The pressure at which Mg3Sb2 (P-3m1) reaches a given lattice parameter c

Task: find the pressure at which Mg3Sb2 (P-3m1) has a lattice parameter c of 7.0709 Å, within 0.0080 Å. The runs use PBEsol in Quantum ESPRESSO 7.5. Runs are possible only at 0, 1, 2 and 3 GPa.

We begin at 0 GPa and get 7.1819 Å.

The value so far is too high. We know that pressure usually shortens the lattice parameters. So the next setting is 1 GPa. It gives 7.1254 Å.

The last two runs give a straight line. It reaches the target at about 2.0 GPa. We run at 2 GPa, the nearest setting, and get 7.0744 Å.

This is within the tolerance. The search ends.